The aim is to find the thickness of a film with (110) faces at which W (bcc) has a mean nearest-neighbour distance of 2.672 Å, to within 0.005 Å. Each run uses PBEsol in VASP. Runs can be performed at 4.5, 8.9, 13.4 and 17.9 Å and at no other settings.

The search begins at 17.9 Å, which gives 2.700 Å.

A value too high at the extreme setting leaves settings on one side only. Of these, 13.4 Å comes next. Its result is 2.688 Å.

The target has not yet been reached in this direction, so 4.5 Å, further along, is tried next and gives 2.589 Å.

With the target between the values at 4.5 Å and 13.4 Å, the search moves to 8.9 Å, which gives 2.675 Å.

The target was 2.672 Å. This result is within the tolerance, so no further run is needed.